**Screening crystals that contain aluminium for their band gap**

The task here is to find, among 14 crystals that contain aluminium, a crystal whose band gap is 2.497 eV within 0.200 eV. Each candidate is calculated in turn with LDA in SIESTA. The following table gives the mean nearest-neighbour distance for each candidate. All values come from earlier calculations.

```
candidate           mean nearest-neighbour distance (Å)
AlTlF4 (P4/mmm)                                    1.96
AlBiO3 (R3c)                                       1.99
ZrNb3Al2C2 (P3m1)                                  2.35
Al6As5P (P3m1)                                     2.43
GaAlAs2 (R-3m)                                     2.63
Al3NiCuRu (Cmcm)                                   2.44
InAlN2 (Pmc2_1)                                    1.94
TaAl2Cu (P4/mmm)                                   2.69
Al2GaSb2As (P3m1)                                  2.55
YAl5N6 (P3m1)                                      1.91
Sc3Al2InN6 (P3m1)                                  1.99
AlF3 (ReO3 type)                                   1.78
LiAlCo4Se8 (F-43m)                                 2.36
AlCu3 (Fm-3m)                                      2.46
```

For crystals that contain aluminium, earlier results indicate that the band gap is mostly smaller where the mean nearest-neighbour distance is larger. The choice of candidates follows this trend.

The search opens with TaAl2Cu, which gives 0.000 eV.

Since the value is too low, we choose ZrNb3Al2C2, which has a smaller mean nearest-neighbour distance of 2.35 Å. The calculation yields 0.000 eV.

Too low. Following the rule of thumb, we move to a smaller mean nearest-neighbour distance and calculate AlBiO3 (1.99 Å), which gives 2.507 eV.

This value lies within the tolerance of the target, so this crystal is the one we were looking for.